The task is to find the biaxial strain in the (001) plane at which Bi4Te3S3 (R3m) has a band gap of 0.299 eV, to within 0.005 eV. The calculations use PBE+D3(BJ) in Quantum ESPRESSO. The choice of settings is limited to 0, +1.5, +3 and +4.5 %.

The search begins at +4.5 %, with a result of 0.192 eV. The first result, taken at an end of the range, was too low. This leaves only one direction open. Running with +3 % gives 0.224 eV. The last two runs define a line that meets the target near -0.5 %. Running at 0 %, the nearest setting, gives 0.300 eV. The deviation from the target of 0.299 eV is within the tolerance, so no further runs are needed.